Goal: find the biaxial strain in the (001) plane at which LiAlAg2 (P4/mmm) has a Fermi velocity of 11.938 ×10⁵ m/s (±0.010 ×10⁵ m/s). All runs used WC in FLEUR. Relaxation was done separately, with PBE. Runs are only available at 0, +0.5, +1 and +1.5 %.

A first run at 0 % gives 12.142 ×10⁵ m/s.

The value from the first run, at the edge of the available settings, is too high. That leaves one direction only, and +0.5 % gives 12.111 ×10⁵ m/s.

Not far enough yet. Going further, to +1.5 %, gives 11.944 ×10⁵ m/s.

Close enough to 11.938 ×10⁵ m/s, so that ends the search after three runs.